We look for the share of Sb replaced by Bi at which Li3Sb (Fm-3m) has a lattice parameter c of 6.77 Å. A result within 0.01 Å of this counts as a match. All runs use PBE in CP2K 2026.2. To answer this, we work with a short list of settings: 0, 33.3, 66.7 and 100 %. No other settings can be used for the runs.

The first run, at 33.3 %, gives 6.65 Å. This is too low. From one run alone we cannot tell which way to move, so a second run is made at 66.7 %. It gives 6.71 Å.

The value moved toward the target without reaching it. The next run goes further, to 100 %, and gives 6.77 Å. That result lies within the tolerance, and we can stop here. The search took three runs.